**Density of ZrHfN2 (C2/m) as a function of biaxial strain in the (001) plane**

For ZrHfN2 (C2/m), we look for the biaxial strain in the (001) plane at which the density equals 10.610 g/cm³ within a tolerance of 0.010 g/cm³. The answer is found by running r2SCAN calculations in VASP at several settings. Calculations in this data set can be run only at -1, -0.5, 0, +0.5 and +1 %, and no intermediate settings are available.

The initial run is made at +1 % and gives 10.358 g/cm³. The value so far was too low, and since stretching a crystal usually lowers its density, the search moved to 0 %, which gave 10.485 g/cm³.

A straight line through the last two runs reaches the target at about −0.98 %. The nearest available setting is −1 %, and the run there gives 10.615 g/cm³. This meets the target of 10.610 g/cm³ within the tolerance, and the search stopped after three runs in total.